A worked search: maximum atomic spin moment across crystals of the CsCl type

Our question: which of 8 crystals of the CsCl type has a maximum atomic spin moment of 0.729 μB, within 0.100 μB? We calculate the maximum atomic spin moment for one candidate at a time, with LDA in VASP 6.6.1. All structures had already been relaxed with PBEsol. The calculations here used those structures.

We already know the density of states near the Fermi level of every candidate from earlier calculations. Here they are.

```
candidate,DOS within 0.2 eV of the Fermi level (states/eV per atom)
TiAu,1.729
MnFe,1.276
MnW,1.541
FeCo,0.954
MnPd,0.666
FeRh,1.227
CoSi,0.995
VFe,1.503
```

For crystals of the CsCl type, past results show a trend. When the density of states near the Fermi level is higher, the maximum atomic spin moment is mostly smaller. We let this guide the search.

Candidate one is MnPd, with a result of 3.737 μB.

Above the target, so the next candidate should have a higher density of states near the Fermi level. MnFe, at 1.276 states/eV per atom, gives 1.565 μB.

A linear estimate from the last two results points to a density of states near the Fermi level near 1.511 states/eV per atom. The closest remaining candidate is VFe, with 1.503 states/eV per atom. Its result is 0.773 μB.

We have found the crystal we were looking for. The search is over.